Which biaxial strain in the (001) plane brings the mean nearest-neighbour distance of Ba2SrTi3O9 (P4mm) to 2.0696 Å, within 0.0010 Å? Calculations with PET-MAD-S 1.6, done in UPET, settle this. The choice of setting is limited to -0.8, 0, +0.8 and +1.6 %.

The first run, at 0 %, gives 2.0810 Å. Result so far: too high. From physics, stretching a crystal usually moves its atoms apart. The search therefore continues with −0.8 %, which gives 2.0691 Å. This matches 2.0696 Å within the tolerance. The search stops after two runs.